This search targets a bulk modulus of 55.96 GPa, within 5.00 GPa, among 15 crystals that contain gallium. Each candidate is calculated separately with SevenNet-l3i5 in SevenNet.

Earlier calculations give the formation energy of each candidate:

```
candidate           formation energy (eV/atom)
Na2AlGaO4 (C2/m)                       -2.1669
Al4Ga8C3 (C2)                           0.2035
AlGaCu2O4 (C2/m)                       -1.7012
GaBiTeO6 (P312)                        -1.3556
GaCuO2 (R3m)                           -1.0452
GaInO3 (P6_3/mmc)                      -1.7202
La2AlGaO6 (P4/mmm)                     -2.9609
ScGaN2 (P3m1)                          -1.0342
LuGa2InO6 (Cm)                         -2.1489
AlGa3Au2 (Pn-3m)                       -0.2762
Al2GaInS6 (R3)                         -0.7473
TaGa6W (C2/m)                          -0.0408
GaCuSO (P3m1)                          -0.6987
YAl2GaO6 (R3)                          -2.7812
AlGaFePd (P4mm)                        -0.5238
```

The choice of the next candidate follows a trend seen in earlier results for crystals that contain gallium: a higher formation energy mostly accompanies a lower bulk modulus.

For Al2GaInS6, the first candidate, the bulk modulus comes out as 88.00 GPa.

This is too high, so a crystal with a higher formation energy follows: AlGa3Au2, with -0.2762 eV/atom. It gives 75.60 GPa.

Too high: the next candidate needs a higher formation energy. Al4Ga8C3, at 0.2035 eV/atom, yields 53.71 GPa.

This is the crystal sought, and the search ends after three runs.